Finding the right share of Te replaced by Se for a chosen bulk modulus in ZrTe (NiAs type)

We look for the share of Te replaced by Se that gives ZrTe (NiAs type) a bulk modulus of 117.98 GPa, within 1.00 GPa. Each run is an r2SCAN calculation in the unnamed code. Runs were possible at a fixed set of settings only. These were 0, 33.3, 50, 83.3 and 100 %.

A first calculation at 0 % gives 98.99 GPa. With 33.3 %, the value is 101.01 GPa. This setting comes next because the first run, at one end of the range, gave a value that was too low. Only one side was left to try. Right direction, too small a step. At 50 %, further on, the result is 106.37 GPa. Fitting a straight line to the last two runs gives about 86 %. So the next run is at 83.3 %. It gives 118.03 GPa. The target is reached, and the search ends after four runs.